### Adjusting the film height of HfTeSe (single layer) by biaxial strain in its plane

This section describes a search for the biaxial strain in its plane that brings the film height of HfTeSe (single layer) to 3.302 Å, within 0.006 Å. All runs use PBEsol in VASP. Calculations are available only at the following settings: -1, 0, +1 and +2 %.

Starting at 0 %, the value obtained is 3.343 Å. As the value is too high and its dependence on the setting is not yet known, the next run is made at +2 %, with the result 3.269 Å.

From the last two points, a linear estimate puts the target at roughly +1.1 %. Using +1 %, the nearest available setting, the calculation gives 3.304 Å. The deviation from 3.302 Å is within the tolerance. The search is therefore complete after three runs.